Setting the mean nearest-neighbour distance of SnPb3Se2S2 (Pmmm): a search over strain along [100] under uniaxial stress

At which strain along [100] under uniaxial stress does the mean nearest-neighbour distance of SnPb3Se2S2 (Pmmm) reach 3.0205 Å, within 0.0007 Å? This is answered with PBE calculations in VASP 6.6.1. The available settings are limited to -3, -2, -1 and 0 %.

Run 1 at -2 % yields 3.0156 Å.

Stretching a crystal usually moves its atoms apart. With the value too low, the next run uses -1 % and gives 3.0203 Å. The target was 3.0205 Å. This result is within tolerance, and the search stops here.